Which of 8 crystals of space group P4/mmm has an orbital moment of the most magnetic element of 0.0128 μB, within 0.0020 μB? The orbital moment of the most magnetic element is calculated for one candidate at a time, with PBEsol in the unnamed code. Known maximum atomic spin moments from earlier calculations, listed by candidate:

```
candidate   max. spin moment of an atom (μB)
Mn4Co3Ni                                3.13
Mn4FeCo3                                2.69
MnIr                                    1.99
CoNiPt4                                 2.00
Mn4Co3Pt                                3.29
CrPdPt2                                 2.69
Mn4Co3Pd                                3.38
ZnFe2Co4Si                              2.78
```

The search relies on earlier results for crystals of space group P4/mmm. In these, the orbital moment of the most magnetic element is mostly lower where the maximum atomic spin moment is larger.

MnIr is calculated first. It gives 0.0601 μB.

The value is too high, so the search moves to a larger maximum atomic spin moment. Mn4Co3Ni has 3.13 μB, and its result is 0.0134 μB.

This is the crystal the search was for. The search ends.